## Adjusting biaxial strain in the (100) plane to reach a target band gap in AlGaInN3 (Cc)

For AlGaInN3 (Cc), the biaxial strain in the (100) plane is varied until the band gap comes to 1.660 eV within 0.020 eV, with each run calculated by PBEsol in Quantum ESPRESSO 7.5. Runs are possible only at the following settings: -1.2, 0, +1.2 and +2.4 %.

The first run, at +1.2 %, gives 1.496 eV. As the value is below the target and the direction is not yet known, a run at -1.2 % follows. The result is 1.726 eV.

Using a straight line through the two latest results gives about -0.5 %, and the run at 0 %, the nearest setting, gives 1.658 eV. Here the result falls within the tolerance around the target 1.660 eV, and the search ends.